### Screening films that contain caesium by ionisation energy

Which of 16 films that contain caesium has an ionisation energy of 6.760 eV, within 0.200 eV? We calculate the ionisation energy candidate by candidate with PBE in VASP.

We take the band gap of each candidate from earlier calculations and collect it in the table below.

| candidate | crystal structure | film | band gap (eV) |
|---|---|---|---|
| CsKO(11-20) | – | 8 Å, K at the surface | 0.446 |
| CsKTe3(110) | Cmc2_1 | 6.9 Å | 1.096 |
| CsGaS2(001) | C2/c | 11.0 Å | 2.642 |
| CsAlBr4(001) | Pnma | 5.1 Å | 4.456 |
| CsAgCl2(001) | Cmcm | 8.7 Å | 2.710 |
| Cs2O(11-20) | R-3m | 4.3 Å | 0.741 |
| Cs2PtBr4Cl2(110) | – | 8 Å, Cl at the surface | 1.756 |
| Cs2PtC2(11-20) | P-3m1 | 5.8 Å | 0.476 |
| CsGeBr3(11-20) | R3m | 4.0 Å | 2.945 |
| CsRbAu2Se2(010) | Amm2 | 10.8 Å | 1.533 |
| Cs2S3(100) | Cmc2_1 | 15.7 Å | 1.437 |
| CsRbICl(11-20) | R3m | 10.2 Å | 3.518 |
| CsNaCl2(11-20) | R-3m | 11.1 Å | 4.163 |
| Cs6InAs3(010) | P2_1/m | 12.9 Å | 0.219 |
| CsRbPtCl6(110) | F-43m | 7.4 Å | 2.145 |
| CsLaNF(11-20) | R3m | 5.8 Å | 0.635 |

Among films that contain caesium, a larger band gap mostly goes with a higher ionisation energy, according to earlier results. We use this to pick the next candidate.

The search opens with CsKTe3(110). Its ionisation energy is 4.279 eV.

The result lies below the target. We move to a larger band gap and choose CsGeBr3(11-20) (2.945 eV), which yields 5.744 eV.

A linear estimate from the last two results places the target near a band gap of 4.227 eV. We take CsNaCl2(11-20), the closest remaining candidate at 4.163 eV, and obtain 5.604 eV.

The result for CsNaCl2(11-20) moves away from the target, against the rule of thumb. The band gap is not all that counts. We continue the search. Since the result is too low, we go to a larger band gap: CsAlBr4(001), at 4.456 eV, gives 6.752 eV.

With its value inside the tolerance around the target of 6.760 eV, this crystal completes the search after four runs.